We want the strain along [010] under uniaxial stress at which TaMnGe4 (C2/m) has a maximum atomic spin moment of 1.29 μB, give or take 0.01 μB. The runs below use PBEsol in GPAW. For this one, runs can be done at -1.2, 0, +1.2 and +2.4 % and nowhere in between.

The run at 0 % is the starting point, and it yields 1.35 μB. Too high, but a single run doesn't show the trend. A second run at +2.4 % gives 1.48 μB. A straight line through the last two runs reaches the target at about -1.1 %. The nearest available setting is -1.2 %, which gives 1.29 μB. That meets the target within the tolerance, and the search ends here.